## Selecting from crystals of space group C2/c for a required band gap

This section describes a search over 9 crystals of space group C2/c. The target is a band gap of 3.286 eV, with a tolerance of 0.100 eV, and each band gap is computed with PBEsol in VASP 6.6.1, one candidate at a time. We start from results that are already available. Earlier calculations give the following values of mean nearest-neighbour distance for the candidates.

| candidate | mean nearest-neighbour distance (Å) |
|---|---|
| Cu2PbO2 | 1.930 |
| In2GeO2 | 2.110 |
| CaSiSnO5 | 1.799 |
| GdNbO4 | 1.958 |
| NaTiAgO3 | 2.031 |
| AuSn2Sb2 | 2.844 |
| PdP2 | 2.250 |
| Ta2VC3 | 2.132 |
| SrSe2C2N2 | 1.567 |

In crystals of space group C2/c, as earlier results show, the band gap mostly decreases as the mean nearest-neighbour distance becomes larger. This served as our guide in the search.

The first candidate is In2GeO2, and its band gap comes out as 0.000 eV.

The result is below the target. We therefore pick SrSe2C2N2, whose mean nearest-neighbour distance is smaller at 1.567 Å, and obtain 3.194 eV.

Since this crystal meets the target, we stop here.